Which of 9 crystals of space group P2_1/c reaches a band gap of 5.488 eV within 0.200 eV? We answer this by calculating each candidate in turn with PBEsol in CP2K 2026.2. Before these calculations, we relax the crystal structures with r2SCAN.

The following table lists the mean atomic mass, known beforehand for every candidate.

```
candidate,mean atomic mass (u)
TaSeN,91.31
AgP2,56.61
ZrO2,41.07
MgSc2GeO6,28.28
GeSnO4,42.56
Ca2ZrSnS6,48.25
TaIrO4,72.86
LuScAl2O6,36.99
LiBO2,12.44
```

Among crystals of space group P2_1/c, a higher mean atomic mass mostly goes with a smaller band gap, according to earlier results. The search uses this to pick the next candidate.

The first candidate is TaIrO4, and its band gap comes out as 0.247 eV. The result falls short of the target. We therefore pick MgSc2GeO6, whose mean atomic mass is lower at 28.28 u, and obtain 4.400 eV. From a linear estimate, the target lies at a mean atomic mass of about 16.60 u. Among the candidates left, LiBO2 is closest with 12.44 u, giving 5.574 eV. It is the crystal the search is after, so no further candidate is checked.